Choice of a crystal with a prescribed minimum direct gap from crystals that contain indium

Which of 13 crystals that contain indium comes to a minimum direct gap of 1.4 eV, within 0.1 eV? Calculations with PBE+D3 in Quantum ESPRESSO, made one candidate at a time, answer this. I took the structures from an earlier relaxation with PBEsol.

The search draws on the known mean atomic mass of each candidate, given in this table.

| candidate | mean atomic mass (u) |
|---|---|
| RbInH4 (I-4m2) | 34 |
| AlInCu2O4 (P-3m1) | 42 |
| GaInN2 (R3m) | 53 |
| AlGaIn2O6 (Cm) | 42 |
| GaInP2 (R3m) | 62 |
| In2O3 (C2/m) | 56 |
| In2S3 (R-3c) | 65 |
| In2SiGeO7 (Cm) | 40 |
| Ga3InAsP3 (P3m1) | 61 |
| In2O3 (R-3c) | 56 |
| InAlSb2 (P3m1) | 96 |
| Al3In4As4P3 (R3m) | 67 |
| GaInO3 (R32) | 47 |

Earlier results show a tendency among crystals that contain indium: a higher mean atomic mass mostly goes with a smaller minimum direct gap. This served as a guide for the choice.

I began with In2SiGeO7, which gave 2.6 eV. The value was too high. Ga3InAsP3 has a higher mean atomic mass (61 u) and gave 0.8 eV. A straight line through the last two results put the target at a mean atomic mass of about 54 u. Of the remaining candidates, GaInN2 came nearest (53 u) and gave 0.2 eV. Contrary to the rule, GaInN2 took the value further from the target, which shows that the mean atomic mass alone does not decide. With the result too low, a lower mean atomic mass was called for, and AlInCu2O4 (42 u) came next, giving 1.4 eV. With this result inside the tolerance, this crystal is the one sought, found after four runs.